Which of 12 sheets that contain bismuth has an electron affinity of 4.37 eV, within 0.04 eV? We calculate the electron affinity with r2SCAN in VASP, one candidate at a time. All calculations start from structures previously relaxed with PBE+D3(BJ).

The table below gives the band gap for each candidate, taken from earlier calculations.

| candidate | form | band gap (eV) |
|---|---|---|
| BiSbS3 | single layer | 1.0 |
| Bi2TeSe2 | single layer | 1.5 |
| Bi2Te3 | 3 layers | 0.7 |
| Bi2Sb4Te6Se3 | 2 layers | 0.6 |
| BiSb3Te6 | single layer | 1.0 |
| Bi2Te2Se | parallel, Te over Se | 0.7 |
| MnBiSbTe4 | 2 layers | 0.6 |
| LaBiS2O | 2 layers | 0.8 |
| MnBi2Te4 | 2 layers | 0.8 |
| BiSb3Te2Se4 | 2 layers | 0.7 |
| NaBiCl4 | single layer | 3.2 |
| Bi2Se3 | single layer | 1.3 |

Earlier results for sheets that contain bismuth show that those with a larger band gap mostly have a larger electron affinity, and we use this to guide the choice.

The search begins with MnBiSbTe4, for which the electron affinity is 3.94 eV. The result lies below the target, so we pick Bi2TeSe2, whose band gap of 1.5 eV is larger. Its result is 4.65 eV. The result is too high. Going to a smaller band gap leads us to BiSbS3 (band gap 1.0 eV), with a result of 5.05 eV. This goes against the rule: BiSbS3 is further from the target, not closer. The band gap evidently does not decide everything, and the search goes on. Because the last result is too high, the next choice is Bi2Te3, a crystal with a smaller band gap (0.7 eV). It gives 4.36 eV. That is within the tolerance, so the search ends with this crystal.